The target is a density of 7.5 g/cm³, with a tolerance of 0.1 g/cm³. There are 11 crystals that contain oxygen to choose from. We calculate them one at a time, with PBE+D3 in Quantum ESPRESSO 7.5. Here are the candidates with their mean atomic mass. These values are known in advance.

| candidate | mean atomic mass (u) |
|---|---|
| ZnSnO2 (P4mm) | 54.0 |
| RbZnCO3F (P-6m2) | 32.8 |
| Mg3ZnO4 (P4/mmm) | 25.3 |
| GeO2 (rutile) | 34.9 |
| In2CdO4 (spinel) | 58.0 |
| BiClO (P4/nmm) | 86.8 |
| BiIO (P4/nmm) | 117.3 |
| AlCuO2 (P6_3/mmc) | 30.6 |
| GeO2 (I4_1/amd) | 34.9 |
| MgZn2CdO4 (I4/mmm) | 41.4 |
| LaAl2BiO6 (I-42m) | 49.8 |

For crystals that contain oxygen, a higher mean atomic mass mostly goes with a higher density. Earlier results show this. It helps us pick the next candidate.

Our first choice is GeO2 (rutile). For it we obtain 6.0 g/cm³.

This falls short of the target. Next we look for a higher mean atomic mass. We take In2CdO4, whose mean atomic mass is 58.0 u. It yields 6.8 g/cm³.

A straight line through the last two results puts the target at a mean atomic mass of about 78.2 u. Of the remaining candidates, BiClO comes nearest (86.8 u), and it gives 7.5 g/cm³.

Here we have found the crystal we were looking for. No more candidates need checking.